**Tuning the mean nearest-neighbour distance of Cd3Ge3B2C2 (P-6m2) by pressure**

At which pressure does the mean nearest-neighbour distance of Cd3Ge3B2C2 (P-6m2) come to 2.158 Å, within 0.002 Å? Calculations with PBEsol in VASP 6.6.1 answer this. Runs are available only at the following settings: 0, 1.5, 3, 4.5 and 6 GPa.

A first run at 0 GPa yields 2.188 Å.

At this point the value is too high. We know that pressure usually brings the atoms closer together. Following that, the next choice is 1.5 GPa, and the result is 2.176 Å.

That moved in the right direction, though not far enough. The next run, at 4.5 GPa, gives 2.157 Å.

The result lies within the tolerance, and the search is finished.

For reference, here are all the runs described above, in the order they were carried out.

| pressure (GPa) | mean nearest-neighbour distance (Å) |
|---|---|
| 0 | 2.188 |
| 1.5 | 2.176 |
| 4.5 | 2.157 |